The aim is to find the biaxial strain in the (001) plane at which the strain normal to the plane of Co4NiSi10 (Immm) reaches 0.95 %, to within 0.10 %. Calculations with PBEsol in GPAW are used for this. No settings other than -1.6, -0.8, +0.8 and +1.6 % are available for calculation.

The search starts at -0.8 %, which gives 0.70 %. Current value: too low. As a crystal that is stretched in a plane usually gets thinner across it, the search turns to -1.6 %, which returns 1.35 %. The target of 0.95 % sits between the results for -1.6 % and -0.8 %, two neighbouring settings, and neither is close enough. -0.8 % gives the nearer value, 0.70 %. A linear fit between the two suggests about -1.11 %.